At which biaxial strain in the (001) plane does the density of GaAgSeS (I2_12_12_1) reach 5.227 g/cm³, within 0.005 g/cm³? Calculations with r2SCAN in VASP 6.6.1 are used to answer this question. Calculations are available only at the following settings: -3, -2, -1 and 0 %.

Starting at 0 % gives a value of 5.197 g/cm³. It is well established that stretching a crystal usually lowers its density. As the current result was too low, the setting -2 % was the sensible next choice, and it returned 5.258 g/cm³.

A straight line through the last two runs reaches the target at about -1.0 %. The nearest available setting is -1 %, which gives 5.226 g/cm³. The result falls within the tolerance, which concludes the search.